Target: band gap equal to 1.2 eV within 0.2 eV, among 11 crystals of space group I4/mcm. Method r2SCAN+D3(BJ)-ATM, code unnamed, one candidate per run.

Earlier calculations give the following mean nearest-neighbour distances for the candidates:

| candidate | mean nearest-neighbour distance (Å) |
|---|---|
| CaTiO3 | 2.04 |
| Th2Al | 3.08 |
| KBa4P3O | 2.66 |
| BaZrO3 | 2.26 |
| Th2Ag | 3.10 |
| KBa4Bi3O | 2.91 |
| SrZrO3 | 2.19 |
| Th2In | 3.21 |
| SrTiO3 | 2.09 |
| KBa4Sb3O | 2.86 |
| Th2Tl | 3.24 |

For crystals of space group I4/mcm, previous results show a trend: larger mean nearest-neighbour distance, mostly smaller band gap. The choice of candidates follows it.

The calculated band gap of SrZrO3, the first candidate, is 4.3 eV.

The result is too high. Th2Ag, whose mean nearest-neighbour distance is 3.10 Å and so larger, gives 0.0 eV.

Linear estimate from the last two points: mean nearest-neighbour distance about 2.85 Å. Nearest candidate left: KBa4Sb3O at 2.86 Å. Result: 1.3 eV.

That is close enough to 1.2 eV to be within the tolerance, so this crystal is the one sought.